Target for NiSi (Pnma): volume per atom of 13.85 Å³, tolerance 0.20 Å³. The setting varied is share of Ni replaced by Pt. Calculations use PET-OMat-S in UPET. Runs are possible only at 0, 25, 50, 75 and 100 %.

At 25 % the result is 12.97 Å³. The value is below target. To find the direction, a second run at 50 % gives 13.82 Å³. This result is close enough to 13.85 Å³, and the search ends.